### Screening crystals of two elements for one particular density

Which of 15 crystals of two elements has a density of 2.748 g/cm³, within 0.200 g/cm³? The density is calculated with PBE in VASP, one candidate at a time.

The mean atomic mass of each candidate is known in advance, as the table shows:

```
candidate  structure  mean atomic mass (u)
AgS        rock salt                  70.0
YB              R-3m                  49.9
Ca6F           Fm-3m                  37.1
BiP          WC type                 120.0
InAg2       fluorite                 110.2
KTi        CsCl type                  43.5
SiC3          I4/mmm                  16.0
Sr3Si2          R-3c                  63.8
BeSe5          F-43m                  67.3
Mg3Te2        P6/mmm                  65.6
Sn3P4           R-3m                  68.6
Si3P2          P-3m1                  29.2
PtGe          I4/mmm                 133.9
Co2Te       P6_3/mmc                  81.8
LiSm       CsCl type                  78.7
```

The choice of candidates draws on a trend seen in crystals of two elements. There, a higher mean atomic mass mostly goes with a higher density.

We start with BiP. The calculation gives 7.862 g/cm³.

The result is too high. The next pick is Sr3Si2, with a lower mean atomic mass of 63.8 u. It returns 2.733 g/cm³.

It lies within the tolerance, so this is the crystal that was sought. The search took two runs.